Out of 11 crystals that contain phosphorus, I looked for one with a shear modulus of 37 GPa, within 1 GPa. Each candidate was calculated in turn using MACE-MPA-0+D3(BJ) in MACE 0.3.16.

Earlier calculations give the formation energy for every candidate, as shown in the following table.

| candidate | formation energy (eV/atom) |
|---|---|
| Ga5AsP4 (Cm) | −0.40 |
| Ga2SbP (Pmc2_1) | −0.24 |
| Al5As3P2 (R3m) | −0.48 |
| GaB3PN3 (Cm) | −0.41 |
| Al4As2PN (I-4) | −0.62 |
| ZnSnSbP (I2_12_12_1) | −0.03 |
| AlIn3B2As4P2 (C2) | 0.04 |
| AlIn5P2N4 (Cm) | −0.17 |
| In2AsP (Ama2) | −0.18 |
| CuSbPBr (P3m1) | −0.17 |
| TaNbP2 (Imm2) | −1.03 |

Previous results indicate that, for crystals that contain phosphorus, those with a higher formation energy tend to have a lower shear modulus. I used this to select the candidates.

For the first candidate, TaNbP2, the shear modulus is 134 GPa.

The value is above the target, so the next candidate has a higher formation energy. This is AlIn5P2N4 (−0.17 eV/atom), which gives 34 GPa.

A linear estimate based on the last two results suggests a formation energy of about −0.20 eV/atom. Of the remaining crystals, In2AsP (−0.18 eV/atom) lies nearest to this, and its result is 24 GPa.

The rule of thumb does not work for In2AsP, whose result moved away from the target. The formation energy is evidently not the whole story, and the search goes on. Since the result is too low, I moved to Ga2SbP, whose formation energy is lower at −0.24 eV/atom, and this gives 37 GPa.

As this falls within the tolerance, this crystal is the one sought, and no further crystals were examined.